The task is to find which of 8 crystals of three elements comes to a Debye temperature of 589.4 K, allowing 10.0 K. The candidates are calculated with PBEsol in the unnamed code, one at a time. Earlier calculations give the mean nearest-neighbour distance for every candidate, as shown in the following table.

```
candidate  structure  mean nearest-neighbour distance (Å)
TiAgPt2        P-6m2                               2.7035
Ti2GaC          R-3m                               2.2708
SrNiGe3         I4mm                               2.5232
K2SeS2        Cmc2_1                               2.6328
MnRu5Sn6        C2/m                               2.6686
TaNi6Si4       P-6m2                               2.2777
V2GaC            R3m                               2.1666
AlInAs2        I-42d                               2.5017
```

For crystals of three elements, previous calculations suggest that a larger mean nearest-neighbour distance usually goes together with a smaller value of the Debye temperature. The search made use of this trend.

The first calculation is for V2GaC and gives 662.1 K.

This is too high, so the next candidate has a larger mean nearest-neighbour distance: Ti2GaC, with 2.2708 Å. It gives 592.3 K.

This matches the target of 589.4 K within the tolerance, so the search among the crystals ends here.